At which pressure does the Fermi velocity of RuMo (WC type) come to 5.196 ×10⁵ m/s, within 0.008 ×10⁵ m/s? This is answered with calculations in FLEUR MaX-R8.1, using LDA. The crystal structures had been relaxed beforehand with a different method, r2SCAN. Runs can be carried out at 0, 2.5, 5 and 7.5 GPa and at no other settings.

A first calculation at 0 GPa yields 5.043 ×10⁵ m/s. The first run was made at a setting at one end of the range, and its value was too low, so only settings on one side remain. The next run therefore uses 5 GPa, which gives 5.147 ×10⁵ m/s.

Drawing a straight line through the last two results gives about 7.4 GPa for the target. The nearest setting available is 7.5 GPa. It yields 5.195 ×10⁵ m/s. The result falls inside the tolerance. The search is complete.

The table below gives each run in turn. The sequence matches the order of the work.

```
pressure (GPa),mean Fermi velocity (×10⁵ m/s)
0,5.043
5,5.147
7.5,5.195
```